**Searching crystals that contain tellurium for a target minimum direct gap**

Among 12 crystals that contain tellurium, we look for one whose minimum direct gap equals 3.86 eV to within 0.10 eV. The minimum direct gap is calculated with PBEsol0 in VASP, one candidate after another. The starting point for these calculations was a set of structures already relaxed with PBEsol.

For each candidate the mean atomic mass is already known, as the following table shows.

```
candidate,mean atomic mass (u)
Zn2TeSe (P3m1),84
Cd5Te4S (R3m),110
Cd2TeSe (P3m1),108
ZnBe3Te4 (R3m),75
CaTe (rock salt),84
Mg2Hg3Te5 (Imm2),129
Hg5Te4S (R3m),155
SrTe (rock salt),108
Mg2ZnTe3 (I-4m2),83
Cd5HgTe3Se3 (Cm),115
Cd3Te2Se (Imm2),112
ZnCdTe2 (P-4m2),108
```

Earlier results for crystals that contain tellurium show that those with a higher mean atomic mass mostly have a smaller minimum direct gap, and this guides our choice among the candidates. For the first candidate, Cd2TeSe, the minimum direct gap comes to 1.66 eV. Since the value is too low, the search turns to a lower mean atomic mass, choosing ZnBe3Te4 (75 u). It gives 3.92 eV. That falls within the tolerance, so the search ends here with this crystal after two runs.